Screening of crystals of two elements by minimum direct gap

Among 10 crystals of two elements, a crystal with a minimum direct gap of 1.7 eV, to within 0.2 eV, was sought. Candidates were calculated one after another with HSE06, using the unnamed plane-wave code.

Values of the mean nearest-neighbour distance for each candidate were available from earlier calculations and are listed in the following table.

```
candidate	structure	mean nearest-neighbour distance (Å)
Li2O	Pnma	1.93
HfO2	P2_1/c	2.08
LaAs2	P2_1/c	2.66
Al4C3	R-3m	1.96
MgO2	Pa-3	1.67
ZnS	P3m1	2.35
BaSi2	Pnma	2.73
Y2O3	P-3m1	2.26
RuSi	P2_13	2.36
Al2Ru	Fddd	2.56
```

Earlier results for crystals of two elements showed that those with a larger mean nearest-neighbour distance mostly had a smaller minimum direct gap, and this guided the choice of candidates.

Starting with ZnS, the calculation gave 3.3 eV. To lower the result, a candidate with a larger mean nearest-neighbour distance was selected, namely Al2Ru (2.56 Å). It gave 1.7 eV. The value agreed with the target of 1.7 eV, so this crystal was taken as the one sought.